# Setting the biaxial strain in the (001) plane for a target minimum direct gap in AlBN2 (P-4m2)

For AlBN2 (P-4m2), the goal is a minimum direct gap of 3.085 eV, with a tolerance of 0.020 eV. The setting to vary is the biaxial strain in the (001) plane, and each run is an LDA calculation in Quantum ESPRESSO 7.5. The available runs cover -3.6, -2.4, -1.2 and 0 % and nothing in between.

We start at 0 % and obtain 2.983 eV. The search began at one boundary of the settings, where the value proved too low. Moving to the only side left, it tries -1.2 % and finds 3.083 eV. This lies close enough to the target to end the search.